Task: find the biaxial strain in the (010) plane at which BaTiO3 (Amm2) has a minimum direct gap of 4.350 eV, within 0.004 eV. The runs use GLLB-SC in GPAW. The structures come from an earlier relaxation with PBEsol. The available settings are -1.5, -0.75, 0, +0.75 and +1.5 %, and no others.

We begin at −1.5 % and get 4.255 eV. The first value was too low, and it came from an end setting. Only one direction is open. The next run uses −0.75 % and gives 4.302 eV. Draw a straight line through the last two results. It meets the target near +0.02 %. So the next run is at 0 %, which gives 4.334 eV. The last step went the right way, but not far enough. The next run is at +0.75 %, further on. It gives 4.348 eV. This is within the tolerance. The search ends.